For Ge2Sn2Se3S (R-3m), the biaxial strain in the (0001) plane is sought at which its volume per atom comes to 22.811 Å³, within 0.030 Å³, by means of LDA calculations performed with VASP. Calculations are available only at 0, +0.8, +1.6 and +2.4 %, so the answer can be given only in terms of these settings.

At 0 %, the initial run produces 22.613 Å³. It is established that stretching a crystal usually gives it more volume. As the value found up to this point is too low, the search continued at +1.6 %, where the calculation gave 22.979 Å³. A linear estimate from the two latest runs gives about +0.87 % for the target, and the nearest available setting, +0.8 %, produces 22.797 Å³. No further calculation is required, as this result already lies within the tolerance.

The table below summarises these runs, each listed in its place in the sequence of the work.

| strain (%) | volume per atom (Å³) |
|---|---|
| 0 | 22.613 |
| 1.6 | 22.979 |
| 0.8 | 22.797 |